Band gap of BPO4 (I-4) as a function of biaxial strain in the (100) plane

Search over biaxial strain in the (100) plane for BPO4 (I-4). Target band gap: 7.382 eV ± 0.020 eV. Method optB88-vdW, program CP2K. The available settings are -1.5, 0, +1.5 and +3 %, and no others can be run.

The first calculation, at 0 %, returns 7.306 eV.
The value is below target. To find the direction, a second run at +3 % gives 6.931 eV.
The result moved away from the target, so -1.5 %, on the other side, is next: 7.378 eV.
The target is met within tolerance after three runs. No further runs.